**Crystals that contain nickel screened for a target bulk modulus**

Out of 11 crystals that contain nickel, one with a bulk modulus of 294 GPa is wanted, within 6 GPa. The bulk modulus of each candidate is calculated separately, with PBEsol in GPAW 26.7.0.

Previous calculations provide the formation energy for all candidates, summarised here.

| candidate | structure | formation energy (eV/atom) |
|---|---|---|
| AlNi | R-3m | -0.412 |
| NiMo3 | Cu3Au type | 0.090 |
| MnNi6Sn | Fm-3m | -0.115 |
| AlNiCu2 | P2/m | -0.247 |
| AlNiCu | Pmmm | -0.135 |
| HfNiGe | half-Heusler | -0.797 |
| NiIr3 | Cu3Au type | 0.106 |
| MnFeNi | P3m1 | 0.018 |
| MnNi3 | Cu3Au type | -0.083 |
| Ni8WMo | P4/m | -0.120 |
| NiGe2 | fluorite | -0.242 |

In earlier results for crystals that contain nickel, the formation energy and the bulk modulus mostly rise together, so that a higher formation energy tends to mean a higher bulk modulus. The candidates are picked with this in mind.

First, MnNi3 is calculated, giving 207 GPa. Since the value is too low, the next choice is NiIr3, with a higher formation energy of 0.106 eV/atom. The result is 338 GPa. From the last two results, a straight line reaches the target at a formation energy of roughly 0.043 eV/atom. The remaining candidate closest to this is MnFeNi, at 0.018 eV/atom, and it gives 294 GPa. That value is close enough to 294 GPa, so this crystal is the one sought, found after three runs.